**Search among crystals that contain zinc for a given formation energy**

A formation energy of -2.03 eV/atom, with a tolerance of 0.07 eV/atom, is to be found among 10 crystals that contain zinc. Each candidate is calculated separately with SevenNet-0 in SevenNet 0.13.0. The following table lists the previously calculated volume per atom of each candidate.

| candidate | structure | volume per atom (Å³) |
|---|---|---|
| ZnAg2GeSe2S2 | Fmm2 | 23.94 |
| ScZnGaC2 | P-4m2 | 13.62 |
| ZnAlPb | P4mm | 22.95 |
| Zn2Ga2O5 | P6_3/mmc | 11.38 |
| HfZnN2 | P3m1 | 12.31 |
| ZnCdSe2 | Cm | 26.69 |
| ZnAlGaSe4 | I-4 | 25.02 |
| ZnPt3SO5 | Pm | 12.86 |
| ZnGeTe2 | R-3m | 25.61 |
| Mg3ZnCdO5 | P2/m | 10.61 |

Previous results on crystals that contain zinc were used as a guide. For these, a larger volume per atom has mostly been accompanied by a higher formation energy. For ZnGeTe2, taken as the first candidate, -0.15 eV/atom is obtained. Too high a value is obtained, so the search moves to a smaller volume per atom. Mg3ZnCdO5, at 10.61 Å³, gives -2.07 eV/atom. The result lies within tolerance, so this is the crystal being searched for.